### On the volume per atom of crystals that contain magnesium and the choice of a crystal with a set value

Which of 14 crystals that contain magnesium comes to a volume per atom of 25.77 Å³, within 0.90 Å³, was determined through successive PBE calculations in the unnamed plane-wave code, one candidate per run.

The following table lists the candidates with their previously known mean atomic masses.

```
candidate  structure  mean atomic mass (u)
MgO             P3m1                    20
MgSi2N2       P6/mmm                    22
MgSe5         P6/mmm                    70
Mg2GeN2          R3m                    30
Mg3TiN        P4/mmm                    27
Mg3CdTe4       P-43m                    87
MgS             Cmmm                    28
Mg5Se         I4/mmm                    33
Mg2Si3N3       P-62m                    22
Mg2Si3N3       P-3m1                    22
RbMg          P6/mmm                    55
MgCd3Se4      P6/mmm                    85
LaMg6Sb         Amm2                    51
Mg5ZnS6       P4/mmm                    32
```

Among crystals that contain magnesium, a higher mean atomic mass has in earlier results mostly gone with a larger volume per atom, which served as a guide in choosing the next candidate.

The first candidate is MgSi2N2, whose volume per atom comes out as 12.58 Å³. Since the value falls short of the target, the next candidate is LaMg6Sb, whose mean atomic mass is higher at 51 u. Its result is 25.85 Å³. This crystal is therefore the one that was sought, and the search ended there.